## Share of Ge replaced by Hf as a control on the lattice parameter b of Ge3SnO8 (P2)

The task was to find the share of Ge replaced by Hf that brought the lattice parameter b of Ge3SnO8 (P2) to 5.73 Å, within 0.02 Å. Calculations were done with r2SCAN in GPAW 26.7.0. The available runs covered 0, 33.3, 66.7 and 100 % and no other settings.

Starting at 66.7 %, we obtained 5.56 Å. Too low, with no direction known from one run: the next run was at 33.3 % and gave 5.53 Å.

The previous step led away from the target, so 100 % came next. It gave 5.73 Å. This was within the tolerance, and the search ended after three runs.